Among 10 crystals of space group R-3, we seek an elastic constant C12 of 153.5 GPa, allowing a deviation of 4.0 GPa. Calculations with MACE-MPA-0 in MACE proceed one candidate at a time. The table below lists the volume per atom for every candidate, taken from earlier calculations.

| candidate | volume per atom (Å³) |
|---|---|
| ZnHgC2O6 | 11.2 |
| RbSn2As3O12 | 15.5 |
| La2CoNiS6 | 18.8 |
| La2GaInO6 | 13.2 |
| La2AlFeO6 | 11.9 |
| Al3InO6 | 9.8 |
| La2CoNiTe6 | 26.5 |
| KBiO3 | 18.1 |
| La2CoNiSe6 | 21.6 |
| ScFeBi2O6 | 13.7 |

The choice of the next candidate follows a trend seen in earlier results for crystals of space group R-3: a larger volume per atom mostly comes with a lower elastic constant C12.

1. A first calculation, for La2AlFeO6, returns 122.7 GPa.
2. Too low a value calls for a smaller volume per atom. With 9.8 Å³, Al3InO6 fits, and its calculation yields 154.3 GPa.

This crystal matches the target 153.5 GPa and ends the search after two runs.